At which strain along [001] under uniaxial stress does the uniaxial stress of Zn3Ni3Au2 (P-4m2) reach -0.35 GPa, within 0.07 GPa? I answer this question with calculations using CHGNet 0.3.0 in the chgnet package. The available data are limited to the settings -1.5, -0.75, +0.75 and +1.5 %.

At +0.75 %, the starting point, the result is 0.33 GPa. The value so far is too high. Since more stretching needs more tensile stress, I move to -0.75 %, which gives -0.31 GPa. That is close enough to -0.35 GPa, and the search is complete.